I want to find which of 16 crystals of space group R3m has a minimum optical phonon frequency of 93.50 cm⁻¹, within 3.00 cm⁻¹. I calculate the minimum optical phonon frequency for one candidate at a time with PET-OMat-S in UPET 0.3.1. Earlier calculations give the following bulk moduli for the candidates:

<table>
<tr><th>candidate</th><th>bulk modulus (GPa)</th></tr>
<tr><td>AlNiCu3</td><td>140.80</td></tr>
<tr><td>Al7As5P2</td><td>71.16</td></tr>
<tr><td>AlInP2</td><td>69.20</td></tr>
<tr><td>Al3In2As5</td><td>57.95</td></tr>
<tr><td>TiTaSiC</td><td>172.95</td></tr>
<tr><td>Ni3Ag4Ir</td><td>144.78</td></tr>
<tr><td>Al2Ga3P4N</td><td>83.05</td></tr>
<tr><td>Al4CdAs4Te</td><td>59.10</td></tr>
<tr><td>TiCoNi3Si10</td><td>137.68</td></tr>
<tr><td>Al2Ga3Sb2As3</td><td>54.07</td></tr>
<tr><td>Al2Ga2InP5</td><td>74.16</td></tr>
<tr><td>Fe2Pt2SnSb</td><td>119.65</td></tr>
<tr><td>AlGa2BN4</td><td>201.26</td></tr>
<tr><td>ZrHf2Ti2N5</td><td>251.68</td></tr>
<tr><td>ZnPbSeS</td><td>39.45</td></tr>
<tr><td>TiSi4C5</td><td>192.37</td></tr>
</table>

Earlier results for crystals of space group R3m show that those with a higher bulk modulus mostly have a higher minimum optical phonon frequency. I use this to choose the next candidate.

Starting with Al2Ga3Sb2As3, I get a minimum optical phonon frequency of 37.16 cm⁻¹. Too low. I moved to Ni3Ag4Ir, whose bulk modulus is higher (144.78 GPa), and got 31.56 cm⁻¹. Against the rule of thumb, Ni3Ag4Ir took the result further from the target, which shows the bulk modulus is not all that matters. To bring the value up I chose ZrHf2Ti2N5, whose bulk modulus of 251.68 GPa is higher. Its result is 91.52 cm⁻¹. Good enough: this crystal meets the target, and it took three runs.